The transverse speed of sound of crystals that contain indium: picking a crystal that meets a target

The task: among 12 crystals that contain indium, find one with a transverse speed of sound of 3.35 km/s, give or take 0.09 km/s. Each candidate is calculated separately with SevenNet-l3i5, using SevenNet. Earlier calculations give the mean nearest-neighbour distance for each candidate, as listed here.

| candidate | structure | mean nearest-neighbour distance (Å) |
|---|---|---|
| InAg3Au | R3m | 2.928 |
| AlGa2InSbAs3 | Cm | 2.535 |
| In5As4P | R3m | 2.647 |
| Al3InO6 | R3 | 1.911 |
| Lu3Al4InO12 | R3 | 1.950 |
| InN | rock salt | 2.355 |
| Mn2AlInCd2Cu2 | P4mm | 2.719 |
| Ga3In2N5 | C2 | 2.017 |
| InCu2Ag | Pm | 2.686 |
| LiInO | P4/mmm | 2.162 |
| InCdSbSe | R3m | 2.747 |
| Ti3InN2 | P6_3/mmc | 2.245 |

Among crystals that contain indium, a larger mean nearest-neighbour distance has mostly gone with a lower transverse speed of sound in earlier results, which tells us where to look.

The first candidate is InCu2Ag. Its transverse speed of sound comes out as 1.45 km/s.

This is too low, so a crystal with a smaller mean nearest-neighbour distance is chosen next: LiInO, with a mean nearest-neighbour distance of 2.162 Å. It gives 3.02 km/s.

A linear estimate from the last two results suggests a mean nearest-neighbour distance of roughly 2.052 Å. We take Ga3In2N5, whose mean nearest-neighbour distance of 2.017 Å is nearest, and get 3.31 km/s.

The result is close enough, so the search can stop here with this crystal.